### Matching a wanted minimum direct gap within crystals that contain calcium

The minimum direct gap should be 4.45 eV, within 0.20 eV. Candidates: 13 crystals that contain calcium, calculated in turn with HSE06@PBE in GPAW. All geometries come from a prior relaxation with PBE. Candidates with their known mean atomic mass:

| candidate | structure | mean atomic mass (u) |
|---|---|---|
| Ca2Br2O | Cmmm | 51.19 |
| CaZn3Se4 | Amm2 | 69.01 |
| CaZn3O4 | Amm2 | 37.53 |
| CaPbF4 | P4/mmm | 53.88 |
| Ca2SnS4 | Ama2 | 46.73 |
| Ca6BiPCl6 | P4/mmm | 49.51 |
| Ca2PF | R-3m | 32.53 |
| CaZrO3 | R-3 | 35.86 |
| CaCl2 | rutile | 36.99 |
| CaF2 | fluorite | 26.02 |
| CaCd2P2 | P-3m1 | 65.37 |
| Ca2Mg4Bi3P | Cm | 83.53 |
| CaMgI2F2 | R-3m | 59.36 |

Earlier results for crystals that contain calcium show that those with a higher mean atomic mass mostly have a smaller minimum direct gap. This guides the choice of the next candidate. Run 1, Ca2Mg4Bi3P: 1.07 eV. Too low, so a crystal with a lower mean atomic mass is next: CaMgI2F2 (mean atomic mass 59.36 u). It gives 4.61 eV. This crystal is the one that was looked for, and the search ends.